For 11 crystals that contain zinc, the volume per atom is computed candidate by candidate with CHGNet 0.3.0 in the chgnet package until one reaches 15.13 Å³ within 0.80 Å³. The mean atomic mass of each candidate is known beforehand and listed below.

```
candidate	mean atomic mass (u)
ZnFeNiO4 (Imma)	34.84
Mg3ZnS4 (P-43m)	33.32
MgZn2Be2O5 (Cm)	25.31
ZnTe (R3m)	96.49
ZnSe (R3m)	72.18
ZnS (zinc blende)	48.72
ZnPt3 (Cu3Au type)	162.66
ZnPbTe2 (I4/mcm)	131.94
VZnO3 (Cmcm)	32.86
ZnGeSn2N4 (I-4)	53.93
ZnCd5O6 (P-3m1)	60.29
```

The selection is guided by earlier results for crystals that contain zinc: in these, mean atomic mass and volume per atom mostly increase together.

The search starts with Mg3ZnS4: 22.39 Å³.

This is above the target, so the next candidate has a lower mean atomic mass: MgZn2Be2O5, with a mean atomic mass of 25.31 u. It gives 9.92 Å³.

The value falls short of the target. VZnO3, whose mean atomic mass is higher at 32.86 u, is calculated next. It gives 14.67 Å³.

This crystal is therefore identified as the one sought, and no further candidates are examined.